The task: find the strain along [001] under uniaxial stress at which Si5GeSn2 (Cm) has a mean nearest-neighbour distance of 2.4761 Å, give or take 0.0004 Å. Calculations with PBE, run in CP2K 2026.2, will answer it. Before you choose, check which settings are available. The calculations exist only for 0, +0.8, +1.6 and +2.4 %.

At +1.6 %, the first run comes out at 2.4733 Å.

So far the value is too low. Since stretching a crystal usually moves its atoms apart, the next setting should lie on the side this points to, so we try +2.4 %. It gives 2.4762 Å. This result is close enough to the target of 2.4761 Å, and the search stops here after two runs.